From 13 crystals that contain carbon, a crystal is to be identified whose transverse speed of sound is 4.551 km/s, within 0.100 km/s. The transverse speed of sound is obtained one candidate at a time from PET-OMat-S calculations in UPET 0.3.1.

The volume per atom of each candidate is known from earlier calculations and is listed below.

| candidate | structure | volume per atom (Å³) |
|---|---|---|
| Ta2NbSiC2 | I4mm | 14.2 |
| GePb3C2 | Imm2 | 23.3 |
| TaNb4C5 | P-6m2 | 11.7 |
| Li4P3C2N | Amm2 | 20.8 |
| WMoSi2C4 | P3m1 | 11.7 |
| ZrTi2WC4 | R-3m | 10.9 |
| TiSi3C4 | P-4m2 | 11.2 |
| GeSn3C2 | Imm2 | 20.1 |
| Ti3Mo2C2N3 | R3m | 10.0 |
| Ta2W3CN4 | P-6m2 | 10.7 |
| Zr4CN3 | Pm-3m | 12.4 |
| ZrTiWC2 | R3m | 12.9 |
| Ni5PdC2 | C2 | 10.4 |

Among crystals that contain carbon, the transverse speed of sound has in earlier results mostly fallen as the volume per atom rises, and the search is guided accordingly.

The first candidate is GeSn3C2, whose transverse speed of sound comes out as 2.742 km/s. As the value falls short of the target, the next candidate should have a smaller volume per atom. This is TaNb4C5, at 11.7 Å³, which gives 3.146 km/s. To raise the result, the search moves to a smaller volume per atom: Ni5PdC2, with 10.4 Å³, gives 2.619 km/s. The result for Ni5PdC2 moved away from the target, contrary to the rule of thumb. The volume per atom is therefore not all that determines the result. The search continues. As the value falls short of the target, the next candidate should have a smaller volume per atom. This is Ti3Mo2C2N3, at 10.0 Å³, which gives 4.477 km/s. This lies within the tolerance, and the crystal is accordingly the one sought.